The task is to find the strain along [100] under uniaxial stress at which Ga2PN (P-4m2) has a mean nearest-neighbour distance of 2.099 Å, to within 0.001 Å. The calculations use SCAN in VASP. The available settings are -3.6, -2.4, -1.2 and 0 %, and no others can be used for a run.

The starting run at 0 % comes out at 2.104 Å. The value so far is too high. Since stretching a crystal usually moves its atoms apart, the next run uses −1.2 %, which gives 2.099 Å. That is within the tolerance, and the search ends here.